### Screening of crystals of space group P3m1 that contain nitrogen for a target band gap

To identify which of 14 crystals of space group P3m1 that contain nitrogen reaches a band gap of 1.65 eV within 0.10 eV, the band gap is calculated candidate by candidate with SCAN as implemented in GPAW. The geometries used here had been obtained beforehand by relaxation with PBEsol.

Known values of the mean atomic mass for the candidates are collected in the following table.

```
candidate  mean atomic mass (u)
GaInAsN                      68
AlBPN                        21
BSbN2                        40
ZnSiN2                       30
ScAlN2                       25
Al3P2N                       26
ScGaInN3                     45
AlIn2SbN2                    68
Y2GaN3                       48
YInN2                        58
ScInN2                       47
Y2AlInN4                     47
ScGaN2                       36
In3P2N                       70
```

For crystals of space group P3m1 that contain nitrogen, it is known from earlier results that the band gap is mostly smaller where the mean atomic mass is higher. This relation served as a guide in the search.

A value of 0.48 eV is found for the first candidate, Al3P2N. The result lies below the target. Accordingly, AlBPN, whose mean atomic mass of 21 u is lower, is calculated next and gives 1.60 eV. The target of 1.65 eV is reached within the tolerance, and the search was completed after two runs with this crystal.